# Target mean nearest-neighbour distance of BeHgS2 (R3m): scan in strain along [0001] under uniaxial stress

Calculations with GPAW at the PBEsol level are used to find the strain along [0001] under uniaxial stress at which BeHgS2 (R3m) has a mean nearest-neighbour distance of 2.213 Å ± 0.001 Å. Runs exist for 0, +1.2, +2.4 and +3.6 % only. Other settings are not covered.

At 0 %, the first calculation yields 2.198 Å.

+2.4 % is chosen next. The value so far is too low, and stretching a crystal usually moves its atoms apart. The run with +2.4 % gives 2.212 Å. That lies within the tolerance, so no further runs are made.